The goal is a Debye temperature of 479.46 K, within 9.00 K, found among 9 crystals of the WC type. The Debye temperature of each candidate is calculated in turn with r2SCAN in VASP 6.6.1.

We have the mean nearest-neighbour distance for all candidates from earlier calculations. They are listed here.

| candidate | mean nearest-neighbour distance (Å) |
|---|---|
| TaN | 2.23 |
| MoN | 2.18 |
| TaP | 2.53 |
| CdAu | 2.90 |
| WN | 2.19 |
| MoC | 2.20 |
| NbC | 2.27 |
| NbP | 2.54 |
| TiSe | 2.60 |

For crystals of the WC type, the mean nearest-neighbour distance and the Debye temperature have mostly moved in opposite directions in earlier results. So we pick candidates with that in mind. The search opens with MoC, whose Debye temperature is 816.32 K. Since the result is too high, we turn to NbP, which has a larger mean nearest-neighbour distance (2.54 Å). It gives 564.86 K. By a linear estimate, the target needs a mean nearest-neighbour distance of about 2.66 Å. Among the remaining crystals, TiSe is closest at 2.60 Å. Its result is 479.44 K. This crystal meets the target, and we stop.